**Screening crystals of four elements by effective hole mass**

The task is to find which of 13 crystals of four elements has an effective hole mass of 1.773 mₑ, to within 0.070 mₑ. We work through the candidates one by one. The calculations use mBJ in VASP. The structures used here come from an earlier relaxation with PBEsol. Earlier calculations give the band gap for each candidate. They are listed in the table below.

| candidate | band gap (eV) |
|---|---|
| KYSO (P2/m) | 3.520 |
| CsRbSn2I6 (P4/mmm) | 0.508 |
| SrZrAl2O6 (P4/mmm) | 2.543 |
| GaAgSeS (Cc) | 1.816 |
| GePbSeS (R3m) | 0.537 |
| ScAl2GaO6 (I-42m) | 3.782 |
| Y6ScAlN8 (C2/m) | 1.128 |
| Ag2H2SeO (Pm) | 1.008 |
| SrHf2PbO6 (P4_2/mcm) | 4.368 |
| KHf2BiO6 (Amm2) | 4.962 |
| ZnBe6CdO8 (Imm2) | 4.551 |
| Al2InAsP2 (I-4m2) | 2.263 |
| HfGeSn2O8 (P2/m) | 3.344 |

I used a trend from earlier results for crystals of four elements. In these, a larger band gap mostly comes with a larger effective hole mass. First we calculate GePbSeS. It gives 0.121 mₑ. That value is too low. We move to a larger band gap and take SrHf2PbO6, whose band gap is 4.368 eV. The result is 0.700 mₑ. The result is below the target. The next candidate should have a larger band gap. We choose KHf2BiO6, at 4.962 eV. It gives 2.101 mₑ. The last two results give a linear estimate of about 4.823 eV for the band gap. Among those left, ZnBe6CdO8 is nearest, at 4.551 eV. It gives 1.775 mₑ. It meets the target within the tolerance. The search needed four runs to find this crystal.